A search among crystals that contain indium for a given Debye temperature

This section reports on a search among 16 crystals that contain indium for one with a Debye temperature of 267 K, with a tolerance of 20 K. Each candidate is calculated in turn with SevenNet-l3i5+D3(BJ) in SevenNet.

Earlier calculations give the following values of the mean nearest-neighbour distance for the candidates.

```
candidate,mean nearest-neighbour distance (Å)
ScGaIn2O6 (R3),2.04
GaIn5Sb5As (Cm),2.73
Y2AlGa3In2O12 (R3),2.03
Zn2AlIn3O8 (R-3m),2.02
ScZnInO4 (R3m),2.04
AlIn3Sb4 (Cm),2.74
GaInS3 (R32),2.48
GaInN2 (P-4m2),2.03
Al3InO6 (R3),1.90
YSc5In2N8 (R3m),2.28
Na2InH4IO4 (P4/nmm),1.45
Al3In5As4P4 (Cm),2.47
Y2ScInO6 (R3),2.13
AlInP2 (I-42d),2.41
Al2GaIn3Sb6 (Cm),2.70
InCdAgSe3 (Cc),2.60
```

The choice among the candidates draws on earlier results for crystals that contain indium, in which those with a larger mean nearest-neighbour distance mostly have a lower Debye temperature.

The first candidate is ScGaIn2O6, whose Debye temperature comes out as 483 K. The last result is too high, so a crystal with a larger mean nearest-neighbour distance was taken next: GaInS3, with a mean nearest-neighbour distance of 2.48 Å. It gave 264 K. This crystal is therefore the one sought, and the search is concluded after two runs.